**Matching a target density within a set of crystals that contain selenium**

Among 12 crystals that contain selenium, we look for one with a density of 4.0 g/cm³, within 0.2 g/cm³, calculating the density with optB88-vdW in CP2K for one candidate at a time.

The table below gives the mean atomic mass of each candidate, which is known beforehand.

```
candidate,structure,mean atomic mass (u)
TiWTe2Se2,P3m1,107
PtPbTeSe,P4/mmm,152
Au3AsSeS2,Cm,116
Hf4TeSe2S5,Cm,97
HfTaSe2S2,Pm,97
SiSeS,Ima2,46
Hf2TiSe6,P-3m1,98
MgZnSe2,R3m,62
GeSn3Se3S5,Pm,69
HfWSe4,Cm,113
Ge3Se2S4,P-3m1,56
LiTaSe2,P6_3/mmc,86
```

In earlier results for crystals that contain selenium, candidates with a higher mean atomic mass mostly also had a higher density, so we let the mean atomic mass steer the search.

First in line is SiSeS. Its density is 2.9 g/cm³. Since the value is too low, the next candidate should have a higher mean atomic mass. We chose MgZnSe2, with 62 u, and found 4.0 g/cm³. This is close enough to 4.0 g/cm³ to satisfy the tolerance, and we take this crystal as the result.